The volume per atom of Ni2AuSn (P4/mmm) depends on the biaxial strain in the (001) plane. We look for the biaxial strain in the (001) plane at which it equals 15.087 Å³, within 0.009 Å³. All runs use PBE in the unnamed plane-wave code. Runs are possible only at the settings 0, +1.2, +2.4 and +3.6 %.

Start with a run at +1.2 %. This gives 15.023 Å³. Physics helps here: stretching a crystal usually gives it more volume. The current value is too low. So we move to +3.6 %. Its result is 15.143 Å³.

From the last two points, a straight line predicts the target at roughly +2.5 %. We choose +2.4 %, which is closest. The result is 15.081 Å³. We are done. The setting +2.4 % gives 15.081 Å³, which meets the target of 15.087 Å³. In total we needed three runs.